Among 17 crystals of space group P-43m that contain tin, a crystal with a shear modulus of 55.77 GPa ± 4.00 GPa is sought. Candidates are calculated one after another using UPET at the PET-MAD-S 1.6 level. Earlier calculations provide the volume per atom for every candidate, as shown below.

```
candidate    volume per atom (Å³)
SiSn7                        33.3
SiGe4Sn3                     26.9
SiSn3C4                      14.5
Cu4SnP4                      18.2
K4SnS4                       30.4
Ti4PdPt3Sn4                  19.7
Sn5C3                        20.2
GeSn4C3                      18.8
Mg4SnN4                      13.0
Si3Ge4Sn                     23.1
Mg4Cu3AuSn4                  20.4
Ge3Sn4C                      25.1
Si3SnC4                      11.7
Si5Sn3                       25.3
Mg4CuAu3Sn4                  21.6
Cs4SnS4                      38.4
Si7Sn                        21.8
```

The choice of candidates is guided by earlier results for crystals of space group P-43m that contain tin, in which a larger volume per atom mostly goes with a lower shear modulus.

Starting with Si5Sn3, a value of 36.42 GPa was obtained. To bring the value up, the next pick had a smaller volume per atom. It was Mg4CuAu3Sn4, whose volume per atom was 21.6 Å³, and the result was 35.01 GPa. The value obtained for Mg4CuAu3Sn4 runs counter to the rule of thumb, indicating that the volume per atom is not all that matters. The search is therefore continued. As the last result is too low, GeSn4C3, with a smaller volume per atom (18.8 Å³), was calculated next and gave 51.78 GPa. This is within the tolerance of the target, so this crystal is the one sought, and the search was ended after three runs.